Among 12 crystals that contain tungsten, I looked for one with a Debye temperature of 546.9 K to within 20.0 K. The calculations were done with PBEsol in VASP, one candidate at a time. For every candidate the mean atomic mass is already available, as shown in the following table.

```
candidate  structure  mean atomic mass (u)
WMoSi4        P4/mmm                 65.36
AlWMo           I4mm                102.26
VW             Fd-3m                117.39
TiTaAlW        F-43m                109.91
Co2AgW        P4/mmm                102.39
BaW2PbO8         I-4                 70.02
WP         NiAs type                107.41
Ta2WMoN4        Pmm2                 87.21
WSiC2           P3m1                 58.99
Ta3W          P4/mmm                181.67
VWCN            P3m1                 65.20
WS2O          P4/mmm                 65.99
```

Earlier results for crystals that contain tungsten show that those with a higher mean atomic mass mostly have a lower Debye temperature, so I used that to guide the choice. The first calculation, for WS2O, gave 415.6 K. The result lies below the target. The next candidate was WSiC2, with a lower mean atomic mass of 58.99 u, and it gave 532.0 K. Since that is close enough to 546.9 K, this crystal is the one the search was meant to find, and the search ends after two runs.